Picking from crystals of space group P4/mmm that contain palladium by mean nearest-neighbour distance

Search among 15 crystals of space group P4/mmm that contain palladium for a mean nearest-neighbour distance of 2.5136 Å, tolerance 0.0100 Å. Each candidate run separately with PET-OMat-S in UPET. Mean atomic mass for all candidates, known beforehand:

| candidate | mean atomic mass (u) |
|---|---|
| Ti6PdPt | 73.6 |
| SrLaPd4Ge4 | 94.3 |
| LiCdPd5Pt | 105.8 |
| Fe3Co2Pd | 65.3 |
| Y2InPdSn4 | 109.2 |
| PdPt3 | 172.9 |
| Co2NiPd | 70.7 |
| Fe5Co2Pd3 | 71.6 |
| Al4PdIr | 67.8 |
| Fe6NiPd | 62.5 |
| InAuPd2 | 131.2 |
| MnPd | 80.7 |
| EuPd2As2 | 102.9 |
| Fe4Co3Pd | 63.3 |
| HfAlPd6 | 105.5 |

Earlier results on crystals of space group P4/mmm that contain palladium: mean atomic mass and mean nearest-neighbour distance mostly rise together. A higher mean atomic mass usually means a larger mean nearest-neighbour distance. This guides which candidate to try.

Run 1 is SrLaPd4Ge4. Its mean nearest-neighbour distance comes out at 2.7171 Å. Over target, so lower mean atomic mass next. Candidate Fe6NiPd, mean atomic mass 62.5 u. Result: 2.5064 Å. That matches the target of 2.5136 Å. This is the crystal we looked for.